The question addressed here is which biaxial strain in the (001) plane yields a density of 5.87 g/cm³ for GaInAg2Te4 (Ama2), within 0.01 g/cm³. It is answered by PET-OMAD-S calculations in UPET. Runs can be carried out at -2, -1, 0, +1 and +2 % and at no other settings.

The first calculation, at 0 %, gives 5.93 g/cm³.

Because stretching a crystal usually lowers its density, and the current value is too high, the search was moved to +2 %. There, 5.87 g/cm³ was obtained. Since the deviation from 5.87 g/cm³ is within the tolerance, this setting was accepted and the search was terminated after two runs.